I ask at which biaxial strain in the (001) plane the Fermi velocity of ZrTaC2 (P4/mmm) reaches 7.451 ×10⁵ m/s, within 0.005 ×10⁵ m/s, and answer it with PBE calculations in Quantum ESPRESSO. For this question I am restricted to runs at -1.6, -0.8, 0, +0.8 and +1.6 %.

Beginning with 0 %, I get 7.491 ×10⁵ m/s. Too high. To find the direction I need a second point, and at +0.8 % I obtain 7.465 ×10⁵ m/s. A straight line through the last two runs reaches the target at about +1.23 %. The nearest setting available is +1.6 %, which gives 7.441 ×10⁵ m/s. The target of 7.451 ×10⁵ m/s lies between the results for +0.8 % and +1.6 %, which are neighbouring settings, but neither result is within the tolerance. The closest is +1.6 %, with 7.441 ×10⁵ m/s. A straight line between the two results reaches the target at about +1.27 %.